### Volume per atom of HfSi2SnO8 (P2) as a function of biaxial strain in the (010) plane

Problem: find the biaxial strain in the (010) plane at which the volume per atom of HfSi2SnO8 (P2) reaches 11.39 Å³ within 0.02 Å³. The volume per atom is calculated with PBE in VASP. Calculations are available only at the following settings: -1, 0, +1 and +2 %.

A first calculation at +2 % returns 11.52 Å³.

It is known that stretching a crystal usually gives it more volume. With the present value too high, the next run uses +1 % and gives 11.40 Å³.

The deviation from 11.39 Å³ is within the tolerance. The search is complete after two runs.